### Finding the right thickness of a film with (001) faces for a target band gap of HfO2 (I4_1/amd)

For HfO2 (I4_1/amd), which thickness of a film with (001) faces brings the band gap to 3.755 eV, give or take 0.010 eV? We find out by running PBE in GPAW. In this set of calculations, runs are possible at 5.3, 7.9, 10.6 and 13.2 Å and nowhere in between.

A first run at 13.2 Å comes out at 3.475 eV. We started at the edge of the range and landed too low. From here the search can only go one way, so we try 10.6 Å. This gives 3.534 eV. Right direction, too small a step. Going on to 7.9 Å gives 3.656 eV. That step went the right way but not far enough, so we go further, to 5.3 Å. It gives 3.757 eV. This is within the tolerance, and no further runs are needed.

The following table gathers the runs discussed above and keeps the order in which they were run.

| thickness (Å) | band gap (eV) |
|---|---|
| 13.2 | 3.475 |
| 10.6 | 3.534 |
| 7.9 | 3.656 |
| 5.3 | 3.757 |